Finding the biaxial strain in the (001) plane that gives Al2Ru (I4/mmm) the right in-plane stress

To settle which biaxial strain in the (001) plane yields an in-plane stress of -1.50 GPa for Al2Ru (I4/mmm), within 0.30 GPa, a series of optB88-vdW calculations was run in SIESTA. Because runs can only be performed at -1, -0.5, +0.5 and +1 %, the question comes down to choosing among these settings.

Starting at -1 %, the calculation returns -3.06 GPa.

It is known that more stretching needs more tensile stress. Since the value found so far is too low, the search shifts accordingly to -0.5 %, where the result is -1.50 GPa.

This result is close enough to the target of -1.50 GPa, and the search stops.